Using SCAN in VASP 6.6.1, we look for the biaxial strain in the (100) plane that gives Zn2Al3GaO8 (Cm) a minimum direct gap of 2.80 eV, within 0.01 eV. A word on the structures: they were relaxed with PBEsol before the calculations reported here. We are restricted to the settings 0, +0.8, +1.6 and +2.4 %, since these are the only ones for which calculations can be run.

The search starts at 0 %, where the calculation gives 2.85 eV. A value that is too high at the very edge of the range leaves only one side to search. Of the settings on that side, +0.8 % comes next. It gives 2.82 eV. A straight line through the last two points meets the target at about +1.33 %. The nearest available setting, +1.6 %, yields 2.80 eV. The target of 2.80 eV is thus met within the tolerance, and the search ends.